Calculations with PET-OMAD-S in UPET 0.3.1 tell us at which biaxial strain in the (100) plane the mean nearest-neighbour distance of BaSrTi2O6 (Pm) equals 2.0540 Å within 0.0008 Å. The available runs use -1.6, -0.8, 0, +0.8 and +1.6 %, and nothing lies in between.

Starting at +1.6 %, we find 2.0681 Å. The current result is too high. Since stretching a crystal usually moves its atoms apart, the next run moves to +0.8 %, which gives 2.0636 Å. A straight line through the last two runs reaches the target at about -0.91 %. The nearest available setting is -0.8 %, and it gives 2.0538 Å. The search ends here, since the result matches 2.0540 Å within the tolerance.